Consider 8 films with (0001) faces. Using PBEsol in SIESTA 5.4.2, we calculate the surface energy candidate by candidate until one reaches 1.3 J/m² within 0.1 J/m². Earlier calculations give the mean nearest-neighbour distance of each candidate, as listed in the table below.

| candidate | crystal structure | film | mean nearest-neighbour distance (Å) |
|---|---|---|---|
| La2O3(0001) | P-3m1 | 12.1 Å | 2.419 |
| CaMg2Bi2(0001) | P-3m1 | 7.6 Å | 2.938 |
| Ru(0001) | hcp | 10.6 Å | 2.590 |
| Ti3Ag(0001) | P6_3/mmc | 4.8 Å | 2.745 |
| GeO2(0001) | P3_121 | 5.7 Å | 1.725 |
| Mg(0001) | R-3m | 5.2 Å | 3.161 |
| Si3N4(0001) | P6_3/m | 5.8 Å | 1.676 |
| HfCu2P2(0001) | P-3m1 | 12.1 Å | 2.320 |

For films with (0001) faces, earlier results indicate that mean nearest-neighbour distance and surface energy mostly run against each other. A larger mean nearest-neighbour distance tends to mean a smaller value of surface energy, and we let this steer the search.

1. We start with La2O3(0001), for which the calculation gives 0.9 J/m².
2. That falls short, so we pick a candidate with a smaller mean nearest-neighbour distance, namely HfCu2P2(0001) (2.320 Å), which yields 1.0 J/m².
3. The value lies below the target, so the next candidate should have a smaller mean nearest-neighbour distance. We take GeO2(0001), with 1.725 Å, and obtain 1.7 J/m².

Having completed three runs, we can state the outcome of the exercise. The rule of the search, read against the results obtained, requires a mean nearest-neighbour distance between 1.725 Å and 2.320 Å if the crystal is to reach 1.3 J/m². Since none of the remaining candidates has a mean nearest-neighbour distance in that range, the search stops here without a match, the nearest result being 1.0 J/m² for HfCu2P2(0001).